# Which pressure gives Cd5SeS4 (R3m) the volume per atom we want?

I want the volume per atom of Cd5SeS4 (R3m) to come to 23.72 Å³, within 0.10 Å³, and I search for the pressure that achieves this with vdW-DF-C09 calculations in SIESTA. I can only run the calculations at 0, 2, 4 and 6 GPa, so the answer must be picked from these settings.

I begin with 2 GPa, which yields 24.95 Å³. The current result is too high. I use the fact that pressure lowers the volume per atom to choose the side, and run 6 GPa. The result is 23.69 Å³. The result lies within the tolerance, so I am done after two runs.